**Selecting from crystals of space group Cm by volume per atom**

This search goes through 10 crystals of space group Cm to find one with a volume per atom of 13.02 Å³ within 0.70 Å³. The calculations use MACE-MPA-0 in MACE, one crystal at a time.

The following table lists the candidates together with their known mean atomic mass.

| candidate | mean atomic mass (u) |
|---|---|
| Al4In2As3P3 | 55 |
| In2Ge2Te4S | 102 |
| MnZnSeS | 58 |
| MnZnCd2Te4 | 107 |
| Ga3AlN4 | 37 |
| MgZn4CdO6 | 41 |
| CsAgH4SO5 | 30 |
| CdSnO3 | 56 |
| La5LuO9 | 68 |
| Al2Ga2AsP2N | 43 |

The choice of candidates is guided by earlier results for crystals of space group Cm, in which a higher mean atomic mass mostly came with a larger volume per atom. A first calculation, for MnZnCd2Te4, yields 34.08 Å³. That is above the target, so we choose Ga3AlN4, whose mean atomic mass of 37 u is lower. It gives 11.44 Å³. This is too low, so a crystal with a higher mean atomic mass is next: Al2Ga2AsP2N, whose mean atomic mass is 43 u. It gives 18.38 Å³. A straight line through the last two results places the target at a mean atomic mass of about 38 u. The closest remaining candidate is MgZn4CdO6 (41 u), which gives 13.05 Å³. This crystal is the one sought, and the search ends with four runs in total.